# Locating the strain along [010] under uniaxial stress at which AlFePtRh (Pmmm) reaches the wanted mean nearest-neighbour distance

This search fixes the strain along [010] under uniaxial stress for which AlFePtRh (Pmmm) reaches a mean nearest-neighbour distance of 2.6190 Å, give or take 0.0010 Å. Calculations: PET-OMat-S, UPET. The only settings we can calculate are 0, +1, +2 and +3 %.

We begin with 0 %, which yields 2.6414 Å. Since the first run already uses an extreme setting and its value is too high, the search can only move one way. +2 % is next and gives 2.6264 Å. We fit a straight line to the last two runs, which hits the target near +3.0 %. The run at +3 %, closest to that, gives 2.6196 Å. This is within the tolerance, so the search stops here.

Here are the runs from this entry, in the order they ran.

| strain (%) | mean nearest-neighbour distance (Å) |
|---|---|
| 0 | 2.6414 |
| 2 | 2.6264 |
| 3 | 2.6196 |